Among 8 single layers, one is sought with a work function of 5.594 eV, within 0.040 eV. Since each work function must be calculated with PBE+D3(BJ) in VASP, the candidates are taken one by one.

The mean nearest-neighbour distance of each candidate is known from earlier calculations and is listed in the following table.

```
candidate,mean nearest-neighbour distance (Å)
TaBiSe2S2,2.5747
ZrTe2,2.8979
ScNbSe4,2.6033
ZrHf3TeSe7,2.6854
LaBr2,3.0401
TiTe2,2.7599
VSe2,2.4771
HfTe2,2.8791
```

Earlier results for single layers show that those with a larger mean nearest-neighbour distance mostly have a smaller work function. This guides the choice of the next candidate. We begin with ZrTe2, which gives 4.848 eV. The result falls short of the target. The next candidate therefore has a smaller mean nearest-neighbour distance: ScNbSe4 (2.6033 Å), which gives 5.609 eV. With this value the target of 5.594 eV is met within the tolerance, and this crystal is taken as the one sought.